A target density of states near the Fermi level among crystals that contain carbon

Which of these 10 crystals that contain carbon reaches a density of states near the Fermi level of 0.26 states/eV per atom? A miss of up to 0.01 states/eV per atom is allowed. We compute the density of states near the Fermi level of one candidate after another, using LDA in FLEUR. The calculations used structures already relaxed with a different method, rev-vdW-DF2. The known values of mean atomic mass for the candidates are as follows.

| candidate | mean atomic mass (u) |
|---|---|
| SiGe2C (P3m1) | 46 |
| TaSi3Ge2C2 (P3m1) | 54 |
| BeHg2SiC2 (P-6m2) | 77 |
| Ge2Pb5C3 (P3m1) | 122 |
| Tl2PbC2 (P-3m1) | 128 |
| Zr2Ge2SnC (P3m1) | 76 |
| Si4GeC3 (P3m1) | 28 |
| Ge2SnC (P3m1) | 69 |
| Si3GeSnC3 (P3m1) | 39 |
| MgTl2C2 (P-3m1) | 91 |

For crystals that contain carbon, earlier results link mean atomic mass and density of states near the Fermi level. Where the mean atomic mass is higher, the density of states near the Fermi level is mostly higher too. That steers the search.

Our first choice is Ge2SnC. The calculation gives 0.45 states/eV per atom.

This is above the target. Next comes Si4GeC3, whose mean atomic mass is lower: 28 u. It gives 0.22 states/eV per atom.

Drawing a straight line through the last two results suggests a mean atomic mass of about 35 u. Next is Si3GeSnC3, which comes nearest with 39 u. It returns 0.23 states/eV per atom.

Too low. The next candidate should have a higher mean atomic mass. We take SiGe2C (46 u), which gives 0.43 states/eV per atom.

After four runs, the search stops without finding the crystal. The results and the guiding rule point to a mean atomic mass between 39 u and 46 u. No candidate left untried lies in that interval. The nearest was Si3GeSnC3, with 0.23 states/eV per atom.